Here the target is a volume per atom of 28.516 Å³ for AlInSbAs (R3m), within 0.010 Å³, and the quantity we vary is the strain along [0001] under uniaxial stress. Calculations are done with PET-OMAD-S in UPET. Keep in mind that calculations are available only at -1.5, -1, -0.5 and 0 %, so the answer has to be one of these settings.

The calculation at 0 % comes out at 28.586 Å³. So far the result is too high. Recall that stretching a crystal usually gives it more volume. Following that, we try -1 % next and obtain 28.439 Å³. A linear estimate from the last two points puts the target near -0.48 %. We take the closest setting, -0.5 %, and obtain 28.510 Å³. That is close enough to the target of 28.516 Å³, and the search ends after three runs.